**Determination of the shear strain between [0001] and [11-20] that yields a prescribed mean nearest-neighbour distance in Ba3Na3BiP2 (P-6)**

Calculations with PET-MAD-S 1.6+D3(BJ) in UPET 0.3.1 are used to find the shear strain between [0001] and [11-20] for which Ba3Na3BiP2 (P-6) attains a mean nearest-neighbour distance of 3.158 Å, to within 0.002 Å. The settings considered here are restricted to 0, +1.8, +3.6 and +5.4 %.

A first calculation at 0 % gives 3.170 Å.

The first calculation used the setting at one end of the range and gave a value above the target. The search was accordingly restricted to the remaining side, where +3.6 % yielded 3.144 Å.

From a straight line through the two most recent results, the target is expected at about +1.7 %. The run is made at +1.8 %, the nearest available setting, and gives 3.157 Å.

This lies within the tolerance, and the search was concluded after three runs.